Search among 10 films that contain bromine for a minimum direct gap of 1.249 eV within 0.100 eV, calculating one candidate at a time with PBEsol in GPAW 26.7.0. Each candidate already has a calculated mean nearest-neighbour distance, listed below.

```
candidate        crystal structure                               film  mean nearest-neighbour distance (Å)
SrBrF(100)                  P4/nmm                              6.3 Å                                2.657
CaCdAsBr(11-20)              P-6m2                              9.6 Å                                2.686
BaBr2(001)                    Pnma                             14.8 Å                                3.203
Si2Ge2Br(010)                    –  13 Å, H-capped, Br at the surface                                2.333
CsPbBr3(010)                  Pnma                              4.5 Å                                2.915
MgSn2Br6(10-10)              P-31m                             12.3 Å                                2.714
Cd3Br4F2(100)               I4/mmm                             11.9 Å                                2.398
Ca2BrN(11-20)                 R-3m                              5.5 Å                                2.457
CsAuBr3(100)                I4/mmm                             15.3 Å                                2.735
Cs3I2Br(110)                P4/mmm                              6.3 Å                                3.693
```

Among films that contain bromine, a larger mean nearest-neighbour distance has mostly gone with a larger minimum direct gap in earlier results. The choice follows this.

Start with BaBr2(001). Its minimum direct gap is 4.368 eV. This is too high, so a crystal with a smaller mean nearest-neighbour distance is taken next: Cd3Br4F2(100), whose mean nearest-neighbour distance is 2.398 Å. It gives 1.778 eV. The result is too high, so Si2Ge2Br(010) follows, its mean nearest-neighbour distance smaller at 2.333 Å. Result 0.420 eV. The search stops here. Judging by the results so far and the rule that guided the search, the wanted crystal has a mean nearest-neighbour distance between 2.333 Å and 2.398 Å. None of the candidates not yet tried is in that range. The closest so far is Cd3Br4F2(100), with 1.778 eV.